Using the unnamed code with PBEsol, we search for the pressure that brings the density of Ni3Cu3Sn2 (R-3m) to 10.00 g/cm³ within 0.03 g/cm³. Runs can be carried out only at 0, 2.5, 5, 7.5 and 10 GPa, with no intermediate settings.

At 0 GPa, the initial calculation yields 9.60 g/cm³. 5 GPa is chosen next because the value is too low and pressure raises the density. This run gives 9.88 g/cm³.

Linear estimation from the two latest runs gives about 7.1 GPa. The nearest available setting is 7.5 GPa, which returns 10.01 g/cm³. No further adjustment is required, as this result meets the tolerance.